AgCNO (Cmcm): setting the density by biaxial strain in the (010) plane

The aim is to find the biaxial strain in the (010) plane at which the density of AgCNO (Cmcm) reaches 4.02 g/cm³, to within 0.01 g/cm³. Calculations with rVV10 in the unnamed code are used for this. Runs can be performed only at -0.8, 0, +0.8 and +1.6 %.

First run: 4.07 g/cm³ at 0 %. Because stretching a crystal usually lowers its density, a value that is too high points towards +1.6 %. That setting yields 3.99 g/cm³.

A straight line through the last two runs reaches the target at about +1.00 %. The nearest available setting is +0.8 %, which gives 4.02 g/cm³. That meets the target of 4.02 g/cm³ within the tolerance, and the search stops after three runs.